The aim here is to find the biaxial strain in the (001) plane at which Hf3PbO8 (Immm) attains a minimum direct gap of 3.14 eV, to within 0.03 eV. The answer comes from calculations with HSE06, run in VASP. The geometries were not optimised in these calculations but taken from an earlier relaxation with r2SCAN. Within this study, a crystal can be computed at -3, -2, -1 and 0 % only.

The search begins at 0 %, where the result is 2.95 eV. With the extreme setting of the first run giving too low a result, every remaining candidate lay on a single side of it. Of these, -1 % was tried next, and the calculation returned 3.15 eV. This meets the target within the tolerance, and two runs were needed in all. For exactly 3.14 eV, interpolation between the runs gives a setting of about -0.95 %.